Using PBEsol in the unnamed plane-wave code, I search for the biaxial strain in the (100) plane that gives ZnCu2GeSe4 (I-42m) a density of 5.593 g/cm³, with a tolerance of 0.006 g/cm³. In this workflow I am limited to the settings -1, 0, +1 and +2 %.

Starting at 0 %, I get 5.636 g/cm³. The value so far is too high. Since stretching a crystal usually lowers its density, I moved to +1 %, which gave 5.595 g/cm³. That is within the tolerance, so the search stops here.